### Target in-plane stress of ZrRu (CsCl type): scan over biaxial strain in the (001) plane

The question was at which biaxial strain in the (001) plane the in-plane stress of ZrRu (CsCl type) would come to -9.87 GPa, with a tolerance of 1.00 GPa. Calculations with LDA in VASP were used to answer it. Runs could be carried out only at -2.4, -1.2, +1.2 and +2.4 %.

The first run, at +2.4 %, gave 9.34 GPa. The result was too high, and it is known that more stretching needs more tensile stress. The search therefore moved to +1.2 %, which gave 4.73 GPa. From the last two runs, a linear estimate placed the target near -2.6 %. We used the closest available setting, -2.4 %, and obtained -10.36 GPa. This met the requirement, and no further runs were made.